LaNi5 (P6/mmm): which share of Ni replaced by Pt gives a lattice parameter c of 4.3819 Å, to within 0.0200 Å? Calculations with PBEsol in CP2K should answer this. The available settings are 0, 20, 80 and 100 %. No runs are possible between or beyond them.

The first calculation, at 0 %, comes out at 3.9281 Å. A value below the target at the end of the range leaves only one direction open. The run with 20 % comes next and gives 3.9914 Å. Not there yet, though the trend is right. The run at 100 % gives 4.3816 Å. This is close enough to 4.3819 Å, so the search ends here, after three runs.